Aim: to find the thickness of a film with (11-20) faces at which the surface energy of TiSiC2 (P3m1) reaches 1.814 J/m², within 0.010 J/m². Method: PBE calculations in GPAW 26.7.0. No setting other than 4.9, 6.5, 8.1 and 9.7 Å can be used in the runs.

First setting: 8.1 Å. Result: 1.847 J/m².

Too high. To learn which direction lowers it, the next run is at 4.9 Å, which gives 2.005 J/m².

This moved away from the target. Going to the other side, at 9.7 Å, gives 1.812 J/m².

This is within the tolerance, and the search ends.